# Volume per atom of Si2GeSnO8 (Cmm2) as a function of strain along [100] under uniaxial stress, and where it meets the target

The question here is at which strain along [100] under uniaxial stress the volume per atom of Si2GeSnO8 (Cmm2) reaches 9.24 Å³, within 0.01 Å³. I answered it with SevenNet-l3i5+D3(BJ) calculations in SevenNet 0.13.0. Keep in mind that we can run it at -3, -2, -1 and 0 %, and at no other setting.

Starting at 0 %, the result was 9.32 Å³.

Up to now the value is too high. It is known that stretching a crystal usually gives it more volume. Following that, the search moves on to -1 %, where the result is 9.25 Å³.

This result is close enough to 9.24 Å³, so no further runs are needed. The search took two runs in total.